12 crystals of three elements. Looking for a minimum direct gap of 2.24 eV (within 0.10 eV). One calculation per candidate, PBE in CP2K. Relaxation was done separately, with PBEsol.

Mean atomic mass for all candidates, known beforehand:

```
candidate  structure  mean atomic mass (u)
Si3GeO8         Cmmm                  23.7
LiVO3           C2/c                  21.2
Al4GaSb5        Imm2                  78.6
ZrSiO4         F-43m                  30.6
ZrSiO4        Pmn2_1                  30.6
Si3Ge3Sn2         Cm                  67.4
GaAlSb2         P3m1                  85.1
CsZnBr3     P6_3/mmc                  87.6
Ta2CdO6     P4_2/mnm                  63.4
CaPdF6           R-3                  32.6
Ta3VO10           Pm                  53.8
ZrSnN2          Ima2                  59.5
```

We pick using a trend seen before in crystals of three elements. Those with a higher mean atomic mass mostly have a smaller minimum direct gap. The trend is not assumed beyond crystals of three elements. Run 1 is Ta3VO10. Its minimum direct gap comes out at 1.57 eV. Too low a result points to a lower mean atomic mass, and CaPdF6, at 32.6 u, is calculated next, yielding 2.24 eV. That matches the target of 2.24 eV. This is the crystal we looked for.